# Searching crystals of space group P1 that contain selenium for a target Debye temperature

Question: which of 8 crystals of space group P1 that contain selenium has a Debye temperature of 200 K, within 2 K? The Debye temperature is calculated one candidate at a time with MACE-MPA-0 in MACE.

The candidates and their mean nearest-neighbour distances, as found in earlier calculations, are as follows.

```
candidate     mean nearest-neighbour distance (Å)
MgZnCd2TeSe3                                 2.59
Zn12Te10SeS                                  2.58
Sc2TeSeO                                     2.44
Zn2CdSe2S                                    2.46
Zn3Be3Te4Se2                                 2.41
GaBiSb2Se6                                   2.54
Hf2Sn2SeS7                                   2.56
HfW3Se8                                      2.53
```

Earlier results for crystals of space group P1 that contain selenium show that those with a larger mean nearest-neighbour distance mostly have a lower Debye temperature. This guides the choice of the next candidate. Zn12Te10SeS is calculated first and gives 218 K. Too high, so a crystal with a larger mean nearest-neighbour distance is next: MgZnCd2TeSe3 (mean nearest-neighbour distance 2.59 Å). It gives 199 K. That is within the tolerance around the target of 200 K, so this crystal is the answer. The search took two runs.